The task is to find, among 11 crystals of space group P-42_1m, a crystal with a formation energy of -2.932 eV/atom, give or take 0.100 eV/atom. We compute the candidates one by one with PBEsol in VASP 6.6.1.

Here is the volume per atom of each candidate, taken from earlier calculations.

| candidate | volume per atom (Å³) |
|---|---|
| Li2GePbS4 | 21.66 |
| BaTeS2 | 25.50 |
| TiNbO4 | 11.06 |
| Y2Si3N4O3 | 11.69 |
| SiGeO4 | 8.71 |
| TiWO4 | 10.83 |
| ZrGeO4 | 11.06 |
| HfGeO4 | 10.88 |
| LiSbTe2 | 28.97 |
| HfSiO4 | 10.01 |
| Sr2MgSi2O7 | 13.78 |

Among crystals of space group P-42_1m, volume per atom and formation energy mostly rise together: a larger volume per atom tends to mean a higher formation energy. This guides our choice.

First candidate: HfSiO4, with -3.081 eV/atom. Too low. Next is TiNbO4, whose volume per atom is larger, at 11.06 Å³. The result is -2.906 eV/atom. That matches -2.932 eV/atom. The search ends after two runs.